We have 14 crystals of space group Immm and want one whose density of states near the Fermi level is 0.62 states/eV per atom, give or take 0.04 states/eV per atom. The density of states near the Fermi level is calculated with VASP 6.6.1 at the r2SCAN level, one crystal at a time. A separate method, PBE, was used to relax the crystal structures before these calculations were run. The mean atomic mass is already known for all the candidates. It is listed below.

```
candidate   mean atomic mass (u)
ZrTa2C3                       82
Sr2MnO3                       46
Ni2Ru3                        84
Co2PtSi6                      53
Zr2NbN3                       53
BiSbTe3                      143
Zr2HfCN2                      67
Cs2ZrAsP                      93
Al2Cu                         39
Zr2HfN3                       67
ZrTi2N3                       38
MgZr2TiBi2                   112
Co2PdSi6                      44
Pt2Os                        193
```

For crystals of space group Immm, earlier results suggest that the density of states near the Fermi level is mostly higher where the mean atomic mass is higher. This is our guide in choosing the next candidate.

1. First, ZrTi2N3: the calculation gives 0.41 states/eV per atom.
2. Too low. Following the rule of thumb, we move to a higher mean atomic mass and try Zr2HfCN2 (67 u), which gives 0.26 states/eV per atom.
3. This time the rule of thumb fails: Zr2HfCN2 is further from the target than before. So mean atomic mass is not all that counts, and we keep going. We are below the target, so we go to MgZr2TiBi2, whose mean atomic mass is higher at 112 u. This gives 0.55 states/eV per atom.
4. That is too low, so we pick a crystal with a higher mean atomic mass: BiSbTe3, whose mean atomic mass is 143 u. It gives 0.64 states/eV per atom.

The result is near enough to 0.62 states/eV per atom, and this crystal is the one we wanted.